Which of 11 crystals that contain aluminium has a Young's modulus of 169.5 GPa, within 10.0 GPa? We calculate the Young's modulus for one candidate at a time with PBEsol in VASP 6.6.1. For each candidate, the mean nearest-neighbour distance is available from previous calculations and is listed below.

```
candidate            mean nearest-neighbour distance (Å)
TiNbAl2Ru4 (P4/mmm)                               2.6256
AlIn5P6 (P-4m2)                                   2.5030
AlGa2B3N6 (P31m)                                  1.6478
YScAl2O6 (P4/mmm)                                 1.9661
Al3SbAs2 (I-4m2)                                  2.5088
BaAlGeH (P3m1)                                    2.1480
AlCd2AgSe4 (I-42m)                                2.4898
ScAl5N6 (C2/m)                                    2.0064
Al4As3P (Amm2)                                    2.4172
Al4Sb3As (Amm2)                                   2.5736
AlBP2 (P3m1)                                      2.0801
```

Previous results for crystals that contain aluminium point to a simple trend, in which those with a larger mean nearest-neighbour distance mostly have a lower Young's modulus. The choice of candidates follows this trend.

Our first choice is Al4Sb3As. Its Young's modulus is 78.0 GPa.

That is too low, so next comes a crystal with a smaller mean nearest-neighbour distance: AlCd2AgSe4, whose mean nearest-neighbour distance is 2.4898 Å. It gives 45.7 GPa.

The rule of thumb fails for AlCd2AgSe4, whose result lies further from the target. So the mean nearest-neighbour distance is not all that counts. We continue. To bring the result up, we choose BaAlGeH, whose mean nearest-neighbour distance is smaller at 2.1480 Å. The calculation gives 95.2 GPa.

The result is below the target, so we pick a crystal with a smaller mean nearest-neighbour distance. YScAl2O6, at 1.9661 Å, gives 340.5 GPa.

A linear estimate from the last two results places the target near a mean nearest-neighbour distance of 2.0929 Å. The closest remaining candidate is AlBP2, at 2.0801 Å, which gives 175.8 GPa.

This crystal meets the target of 169.5 GPa within the tolerance, which ends the search after five runs.